The pressure at which TlReS4 (I4_1/amd) attains a band gap of 0.421 eV, within 0.020 eV, is sought through calculations with revTPSS in VASP. Results are available solely for 0, 1, 2 and 3 GPa.

Run one, at 0 GPa, gives 0.769 eV. A value above the target at the outermost setting leaves settings on one side only. The next, 1 GPa, yields 0.629 eV. Going further in the same direction, the run at 2 GPa gives 0.521 eV. By a straight line through the two latest runs, the target lies at about 2.9 GPa, so 3 GPa is next, giving 0.432 eV. This is within the tolerance of the target, and the search ends.